Which of 10 crystals with the wurtzite structure has a lattice parameter a of 4.09 Å, within 0.07 Å? The candidates are calculated one by one with rev-vdW-DF2 in Quantum ESPRESSO 7.5.

The following table gives the mean atomic mass of every candidate, which is known in advance.

```
candidate	mean atomic mass (u)
BN	12.41
YCl	62.18
SnSe	98.84
AsS	53.49
HS	16.53
BeS	20.54
BS	21.44
HgI	163.75
BP	20.89
GaAs	72.32
```

The choice is guided by earlier results for crystals with the wurtzite structure, in which those with a higher mean atomic mass mostly also have a larger lattice parameter a. For BN, the first candidate, the calculated lattice parameter a is 2.55 Å. As the value falls short of the target, the next candidate is chosen with a higher mean atomic mass. This is SnSe (98.84 u), which yields 5.05 Å. A straight line through the last two results puts the target at a mean atomic mass of about 65.65 u. YCl comes nearest among those left, at 62.18 u. It gives 3.56 Å. A straight line through the last two results puts the target at a mean atomic mass of about 75.22 u. Of those left, GaAs comes nearest (72.32 u), and it gives 4.01 Å. After four runs, no crystal satisfying the criterion has been found. The results obtained and the rule that directed the search indicate a mean atomic mass in the range from 72.32 u to 98.84 u for the wanted crystal. No candidate that has not yet been tried lies in this range. The nearest value recorded is 4.01 Å, for GaAs.